Tuning the band gap of MgZnO2 (R-3m) through the biaxial strain in the (0001) plane

The band gap of MgZnO2 (R-3m) is to be brought to 2.73 eV, within 0.01 eV, by choosing the biaxial strain in the (0001) plane. Calculations use PBE+D3(BJ) in Quantum ESPRESSO 7.5. Only the settings -1.5, -1, -0.5 and 0 % are available for calculation.

Starting at 0 %, the result is 2.62 eV. A value that is too low at the end of the range leaves only one direction open. This was the case for the first run. The next run used -0.5 %. The calculation gave 2.66 eV. Drawing a straight line through the last two runs gives about -1.37 %. At -1.5 %, the nearest available setting, the result is 2.72 eV. The target is met within the tolerance. The search ends with this run.